# Searching crystals of space group R3m that contain bromine for a given degree of spin polarisation near the Fermi level

The question addressed here is which of 8 crystals of space group R3m that contain bromine reaches a degree of spin polarisation near the Fermi level of 31.2 %, allowing a deviation of 3.0 %. Candidates were calculated singly with PBE in VASP.

The following table lists the volume per atom of each candidate, taken from earlier calculations.

| candidate | volume per atom (Å³) |
|---|---|
| Co2PBr | 17.93 |
| K2MoBr3Cl3 | 30.84 |
| Mn2PBr | 25.44 |
| Na2MoBr3Cl3 | 30.67 |
| Fe2PBr | 18.39 |
| K2RuBr3Cl3 | 29.91 |
| Cs2MoBr3Cl3 | 35.45 |
| Ni2PBr | 18.43 |

Earlier results for crystals of space group R3m that contain bromine show that those with a larger volume per atom mostly have a higher degree of spin polarisation near the Fermi level. This tendency guides the choice of the next candidate.

The value obtained for Na2MoBr3Cl3, the starting candidate, is 100.0 %.

The next candidate is Co2PBr, selected for its smaller volume per atom of 17.93 Å³, since the previous value was too high. Its result is 22.4 %.

Linear estimate from the last two points: target at a volume per atom of about 19.37 Å³. Closest remaining candidate: Ni2PBr, at 18.43 Å³. Result: 33.2 %.

This is the crystal that was looked for, and the search concludes after three runs.